A target elastic constant C11 among crystals of space group P3m1

Which of 14 crystals of space group P3m1 has an elastic constant C11 of 147.36 GPa, within 10.00 GPa? Candidates are calculated one at a time with GFN1-xTB using tblite.

Previously calculated values of the volume per atom are shown below. Each row is one candidate.

```
candidate,volume per atom (Å³)
Si3GeC4,11.72
Si3PbC4,12.61
Ge7Sn,25.21
Ga5BAs6,22.16
GaInAsP,24.39
GaAl3As4,22.23
Si3SnC4,11.75
AlGa5As6,23.68
Si2Ge3Sn,24.71
Ga5In3P8,23.62
Si4SnC5,11.65
TaW2MoS8,17.12
HfV5CN5,8.77
Si4GeSnC2,17.32
```

Among crystals of space group P3m1, a larger volume per atom usually goes with a lower elastic constant C11. The search uses this to pick the next candidate.

For Si4SnC5, the first candidate, the elastic constant C11 is 400.45 GPa.

The result is above the target. The next candidate should have a larger volume per atom. That is Ga5In3P8, at 23.62 Å³, which gives 116.54 GPa.

The last two results, joined by a straight line, suggest a volume per atom of about 22.32 Å³. GaAl3As4 is nearest among those left, at 22.23 Å³. It gives 105.64 GPa.

The result for GaAl3As4 moved away from the target, against the rule of thumb. So the volume per atom is not all that counts. The search goes on. A smaller volume per atom should raise the result, so we calculate Ga5BAs6, with 22.16 Å³, and find 102.26 GPa.

Ga5BAs6 did not follow the tendency. Its result is further from the target. The volume per atom is not the whole story, and the search goes on. Since the value falls short of the target, a candidate with a smaller volume per atom is chosen, namely Si4GeSnC2 (17.32 Å³). The calculation yields 145.54 GPa.

This matches the target of 147.36 GPa within the tolerance. The search ends with this crystal.